Task: find the biaxial strain in the (001) plane at which the density of Co3Pd2 (R-3m) reaches 10.061 g/cm³, within 0.010 g/cm³. Each trial is an MEAM calculation in LAMMPS. Keep in mind that calculations are possible at -0.8, 0, +0.8 and +1.6 % only.

Starting at +1.6 %, the result is 9.975 g/cm³.

So far the result is too low, and it is known that stretching a crystal usually lowers its density. The search therefore continues with +0.8 % and obtains 10.066 g/cm³.

The target of 10.061 g/cm³ is now met within the tolerance, and the search is complete.

Between the runs, an interpolation puts the exact value of 10.061 g/cm³ at about +0.844 %.